Which of 11 crystals with the Heusler structure has a maximum zone-centre phonon frequency without LO shift of 206.47 cm⁻¹, within 10.00 cm⁻¹? The maximum zone-centre phonon frequency without LO shift is calculated with PET-OMAD-S in UPET 0.3.1, one candidate at a time. Each candidate is listed with its mean atomic mass, which is known beforehand.

| candidate | mean atomic mass (u) |
|---|---|
| Mg2AgAu | 88 |
| HfInAg2 | 127 |
| LiCuPd2 | 71 |
| LuInPd2 | 126 |
| LiCd2Pt | 107 |
| Sc2GaPt | 89 |
| RuWGe2 | 108 |
| ZnAl2Pd | 56 |
| LuPd2Sn | 127 |
| Al2NiRu | 53 |
| LiAlCu2 | 40 |

In earlier results for crystals with the Heusler structure, the mean atomic mass and the maximum zone-centre phonon frequency without LO shift mostly change in opposite directions: a higher mean atomic mass is accompanied by a lower maximum zone-centre phonon frequency without LO shift. The choice of candidates follows this trend. The search is begun with Sc2GaPt, for which 230.55 cm⁻¹ is obtained. The value exceeds the target. Next, RuWGe2 is chosen for its higher mean atomic mass (108 u), and 207.72 cm⁻¹ is obtained. The crystal looked for is thus identified, its result matching the target of 206.47 cm⁻¹.